For NaLiB2O4 (I-4), I searched for the pressure that brings the minimum direct gap to 7.15 eV ± 0.02 eV. All runs used PBE in VASP. The available settings are limited to 0, 1.5, 3, 4.5 and 6 GPa, and I have no runs at any other value.

The first run, at 0 GPa, gave 6.75 eV. Because the first result was too low at the extreme setting, only one side of the range is left to search. I took 1.5 GPa next and obtained 6.85 eV. The linear estimate from the two latest runs is 6.0 GPa. Taking the nearest setting, 6 GPa, I obtained 7.15 eV. The result lies within the tolerance of the target, so no further runs are needed.